The question was which of 8 crystals of space group F-43m reaches a band gap of 1.645 eV within 0.100 eV, and we answered it by calculating one candidate at a time with rSCAN in VASP 6.6.1. Before the calculations, the structures were relaxed with a different method, r2SCAN.

The candidates and their known mean atomic mass are as follows.

| candidate | mean atomic mass (u) |
|---|---|
| LaNbAlPbO6 | 56 |
| ZnIn4CdO8 | 55 |
| BaSrZrTiO6 | 46 |
| BaNaNbBiO6 | 56 |
| ZnAl4CdO8 | 30 |
| Sc4ZnCdO8 | 35 |
| ZnGa4CdO8 | 42 |
| Ag8S | 99 |

In earlier results for crystals of space group F-43m, the band gap was mostly smaller where the mean atomic mass was higher. The search uses this as a guide.

The search began with BaSrZrTiO6, with a result of 2.843 eV.

Too high, so a higher mean atomic mass was needed next. LaNbAlPbO6, with a mean atomic mass of 56 u, yields 0.000 eV.

A straight line through the last two results puts the target at a mean atomic mass of about 50 u. Of the remaining candidates, ZnIn4CdO8 (55 u) comes nearest, and it gives 1.663 eV.

That is close enough to the target, 1.645 eV, and the search ends with this crystal after three runs.